# Finding the biaxial strain in the (001) plane that gives HfTiCN (P4/mmm) a chosen maximum zone-centre phonon frequency without LO shift

Here the biaxial strain in the (001) plane serves as the setting to be tuned. The goal is a maximum zone-centre phonon frequency without LO shift of 654.96 cm⁻¹ for HfTiCN (P4/mmm), within 2.00 cm⁻¹, as calculated with PBEsol in Quantum ESPRESSO. The calculations are available only at the following settings: -2, -1, 0, +1 and +2 %.

The search begins at 0 %, which gives 645.20 cm⁻¹. The value falls short of the target. A second setting, +2 %, is tried to see how the result responds. It gives 664.20 cm⁻¹. A straight line through the last two runs reaches the target at about +1.0 %. The nearest available setting is +1 %, which gives 653.86 cm⁻¹. With this result, the target of 654.96 cm⁻¹ is met within the tolerance. The search is complete.